# Searching among crystals that contain tellurium for a given effective hole mass

We look for an effective hole mass of 1.2 mₑ, within 0.1 mₑ, among 8 crystals that contain tellurium. The candidates are calculated one after the other with PBE, run in FLEUR MaX-R8.1. The crystal structures were relaxed beforehand with rev-vdW-DF2, a different method from the one used for these values. The minimum direct gap of each candidate has been calculated before. These results are collected below.

| candidate | minimum direct gap (eV) |
|---|---|
| Sc2Ge2Te5 (P-3m1) | 0.77 |
| GeBi3SbTe7 (P3m1) | 0.34 |
| Ge2As2Te5 (P-3m1) | 0.39 |
| Ge4TeSeS2 (Pm) | 0.80 |
| WTe2 (P6_3/mmc) | 1.00 |
| Sc4GeTe7 (P-3m1) | 1.00 |
| WMoTe2Se2 (P-6m2) | 0.44 |
| MoTeSe (P6_3mc) | 1.24 |

A trend from earlier results guides the choice. Among crystals that contain tellurium, those whose minimum direct gap is larger mostly have an effective hole mass that is larger.

We start the search with GeBi3SbTe7 and obtain 0.1 mₑ.

The result falls short of the target. So we look for a larger minimum direct gap and take MoTeSe, with 1.24 eV. Its result is 1.2 mₑ.

This is within the tolerance of the target, so this crystal is the one we were looking for.